Adjustment of strain along [0001] under uniaxial stress for a prescribed volume per atom of InAgAu2Sn (P3m1)

For InAgAu2Sn (P3m1), the strain along [0001] under uniaxial stress is to be found at which the volume per atom equals 22.742 Å³ to within 0.010 Å³. The question is answered by calculations with PBE, using GPAW 26.7.0. No settings other than 0, +1.5, +3 and +4.5 % were considered in the calculations.

The search is started at +4.5 %, where 22.791 Å³ is obtained.
The next run used +3 %, which gave 22.749 Å³. This setting was chosen on the side indicated by physics, since stretching a crystal usually gives it more volume and the preceding value was too high.
This value lies within the tolerance, so the search was concluded after two runs.